**Matching a prescribed effective hole mass within a set of crystals that contain nitrogen**

To find which of 15 crystals that contain nitrogen reaches an effective hole mass of 1.14 mₑ within 0.04 mₑ, the candidates are calculated one by one with r2SCAN in VASP.

For each candidate, the band gap is already known from earlier calculations and is given in the following table.

\begin{tabular}{lrr}
\hline
candidate & structure & band gap (eV) \\
\hline
CaCN2 & R-3m & 3.99 \\
Zn3WN4 & Pmn2\_1 & 2.99 \\
B2PN & P3m1 & 0.67 \\
ZnSiN2 & R3m & 1.14 \\
Sr6BiPN2 & Fm-3m & 0.70 \\
ScGa5N6 & R3 & 2.59 \\
YSc4Al2N7 & Cm & 0.85 \\
YAlN2 & P3m1 & 2.22 \\
ScInN2 & P-4m2 & 1.62 \\
YScGaN3 & Pm & 1.41 \\
GaIn3N4 & Pc & 0.39 \\
YScAl2N4 & C2/m & 1.20 \\
YSc4N5 & I4/m & 0.43 \\
Y6ScInN8 & R-3m & 0.81 \\
HfCdN2 & I4\_1/amd & 1.02 \\
\hline
\end{tabular}

Within crystals that contain nitrogen, earlier results show that the effective hole mass is mostly larger where the band gap is larger. This tendency guides the selection.

First, ZnSiN2 is calculated, giving an effective hole mass of 0.69 mₑ. Too low a result points to a larger band gap, and YAlN2, at 2.22 eV, is calculated next, yielding 1.81 mₑ. The last two results, joined by a straight line, point to a band gap of about 1.57 eV. With 1.62 eV, ScInN2 comes closest of the remaining candidates. Its result is 1.12 mₑ. After three runs, ScInN2 is found to meet the target of 1.14 mₑ with 1.12 mₑ.